Question: at which pressure does the lattice parameter a of Al (fcc) reach 3.9202 Å, within 0.0100 Å? Calculations with PBE+D4 in VASP answer it. Runs are possible only at 0, 5, 10, 15 and 20 GPa.

The search starts at 0 GPa, which gives 3.9844 Å. The value so far is too high. Since pressure usually shortens the lattice parameters, the next run uses 10 GPa, which gives 3.8638 Å. The linear estimate from the last two runs is about 5.3 GPa, so the next run is at 5 GPa, the nearest setting: 3.9177 Å. The result is within tolerance, which ends the search after three runs.

All runs described above, in the order they were made:

```
pressure (GPa)   a (Å)
0               3.9844
10              3.8638
5               3.9177
```